We determine the biaxial strain in the (010) plane for which the strain normal to the plane of Mg2TiO4 (Imma) comes to −1.631 %, within 0.200 %, by a sequence of calculations with rigid-ion Morse in LAMMPS. At settings other than -3, -1.5, +1.5 and +3 %, no runs could be done.

The search begins at +1.5 %, where the result is −0.827 %. It is known that a crystal that is stretched in a plane usually gets thinner across it. With the current value too high, the search therefore moves to +3 %, where the result is −1.524 %. The result therefore agrees with the target of −1.631 % within the tolerance, and no further run is needed.